**Sheets that contain niobium: screening by work function**

Search among 9 sheets that contain niobium for one with a work function of 4.98 eV, with a tolerance of 0.04 eV. The work function of each candidate is calculated in turn, with PBE in SIESTA. The table below collects the mean nearest-neighbour distance of each candidate, known from previous calculations.

| candidate | mean nearest-neighbour distance (Å) |
|---|---|
| NbMoTe4 | 2.81 |
| Nb2PbS6 | 2.54 |
| NbSe2 | 2.63 |
| Nb5S8 | 2.48 |
| NbWSe4 | 2.59 |
| Nb2SnS6 | 2.53 |
| NbCrS4 | 2.41 |
| Nb3SnS8 | 2.51 |
| Ta2NbSnTe4Se4 | 2.72 |

Previous data on sheets that contain niobium link a larger mean nearest-neighbour distance to a smaller work function in most cases, and that steers which candidate comes next.

1. Starting with NbWSe4, the result is 5.40 eV.
2. Above target, so the next pick is Ta2NbSnTe4Se4, whose mean nearest-neighbour distance, 2.72 Å, is larger. Result: 4.88 eV.
3. The result lies below the target, so the search moves to a smaller mean nearest-neighbour distance. NbSe2, at 2.63 Å, gives 4.90 eV.

Result of this search: none. From the three runs and the rule that steered them, the wanted crystal should have a mean nearest-neighbour distance of at least 2.59 Å and at most 2.63 Å. Checking the untried candidates turned up none in that range. Of the results obtained, the closest was NbSe2's, 4.90 eV.